### Selection of a crystal by maximum zone-centre phonon frequency without LO shift among crystals of space group I-4m2 that contain bismuth

Among 11 crystals of space group I-4m2 that contain bismuth, one with a maximum zone-centre phonon frequency without LO shift of 211 cm⁻¹ (tolerance 20 cm⁻¹) is sought. Each candidate is calculated in turn at the PET-OMat-S level in UPET 0.3.1. Known values of the mean atomic mass for all candidates are given in the following table.

```
candidate	mean atomic mass (u)
VSi2BiO8	37.01
Mg2BiSbN4	54.42
Mg2VBiN4	45.57
Ga2InBi2P	117.20
GeBi2Te4	143.00
Mg2NbBiN4	50.82
CaFeCoBi2	114.56
GeBi2S4	88.40
SnBi2Se4	121.79
SnBi	163.84
InGeBiSe4	101.76
```

For crystals of space group I-4m2 that contain bismuth, earlier results indicate that a higher mean atomic mass mostly goes with a lower maximum zone-centre phonon frequency without LO shift. The next candidate is chosen on this basis.

The first candidate is Mg2VBiN4. Its maximum zone-centre phonon frequency without LO shift comes out as 520 cm⁻¹.

Above target. Next is GeBi2S4, with a higher mean atomic mass (88.40 u). Result: 222 cm⁻¹.

This crystal is the one sought, and the search ends.